Which biaxial strain in the (001) plane gives HfSiO4 (Cmmm) a volume per atom of 10.49 Å³ within 0.03 Å³? Calculations with PBE in Quantum ESPRESSO 7.5 answer this. Only -1.2, 0, +1.2 and +2.4 % can be used as settings for the runs.

We start at 0 % and obtain 10.42 Å³. The current value is too low. It is known that stretching a crystal usually gives it more volume. Accordingly, +2.4 % comes next and yields 10.77 Å³. Between 0 % and +2.4 % the value crosses the target, so +1.2 % is chosen next. It gives 10.59 Å³. The search ends without a match. The results at 0 % and +1.2 %, which are neighbours among the available settings, bracket 10.49 Å³, yet both fall outside the tolerance. 0 % comes closest, at 10.42 Å³. Linear interpolation puts the target near +0.5 %.